Among 16 crystals that contain platinum, the aim is to find one whose elastic constant C33 equals 142.75 GPa to within 10.00 GPa. Candidates are calculated one after another with PET-OMAD-S in UPET 0.3.1.

Earlier calculations provide the volume per atom for all candidates. These values are collected below.

| candidate | structure | volume per atom (Å³) |
|---|---|---|
| Cu5Pt3 | R-3m | 12.94 |
| PtSn3SeS7 | R3m | 22.84 |
| GaPt3 | I4/mcm | 14.72 |
| LaGa3Pt | I4mm | 19.52 |
| Ta2PtW | P4/mmm | 16.42 |
| LiZnPt6 | P4/mmm | 14.24 |
| AgPtIr3 | R3m | 14.67 |
| PtSn3S8 | R-3m | 22.41 |
| Pt2Ge | I4/mmm | 16.41 |
| Pt2PbTeS2 | P-4m2 | 23.92 |
| AlPt5P | P4/mmm | 14.75 |
| Al3Pt | P-6m2 | 15.57 |
| In2Pt8Sb | P4/mmm | 16.76 |
| CuPtSn2 | P-3m1 | 19.24 |
| ZnAl2Pt | P-3m1 | 17.49 |
| Ta2Pt6Si | P-6 | 15.37 |

Among crystals that contain platinum, a larger volume per atom mostly goes with a smaller value of elastic constant C33, according to earlier results. The search makes use of this.

First, Ta2PtW is calculated, giving an elastic constant C33 of 310.50 GPa. Too high a value calls for a larger volume per atom, so PtSn3S8 (22.41 Å³) follows. It gives 86.82 GPa. Because the result is too low, LaGa3Pt is calculated next. Its volume per atom of 19.52 Å³ is smaller, and it yields 148.08 GPa. This crystal fulfils the condition, which concludes the search.